A band gap of 1.87 eV, within 0.03 eV, is targeted for Cs3P2Cl9 (P-3m1) by varying the share of Cl replaced by Br. All runs were made in Quantum ESPRESSO 7.5 with rSCAN. Structural relaxation was done separately with r2SCAN, and the relaxed structures were used as input. It should be kept in mind that calculations are possible at 0, 11.1, 44.4, 77.8 and 100 % and at no other settings.

Starting at 44.4 %, the result is 2.11 eV.
Too high a value is obtained. To find the direction, a further run was made at 77.8 %, with a result of 1.98 eV.
The direction was correct but the step was too short. At 100 %, further along, 1.86 eV is obtained.
The result is close enough to the target of 1.87 eV, and three runs were needed in total.